PET-MAD-S 1.6+D3(BJ) calculations in UPET locate the biaxial strain in the (0001) plane that gives InCuSi2O6 (R3) a volume per atom of 9.701 Å³, within 0.010 Å³. The available runs cover -0.5, 0, +0.5 and +1 % and no settings in between.

A first calculation at 0 % returns 9.607 Å³. The current result is too low, and stretching a crystal usually gives it more volume. The search therefore tries +1 % next and obtains 9.728 Å³. The results at 0 % and +1 % fall on either side of the target, so we run +0.5 % in between and obtain 9.664 Å³. This search ends without a qualifying setting. The neighbouring settings +0.5 % and +1 % bracket the target of 9.701 Å³, and neither falls within the tolerance. The closest result belongs to +1 %, at 9.728 Å³. Linear interpolation between the two results gives about +0.79 % for the target.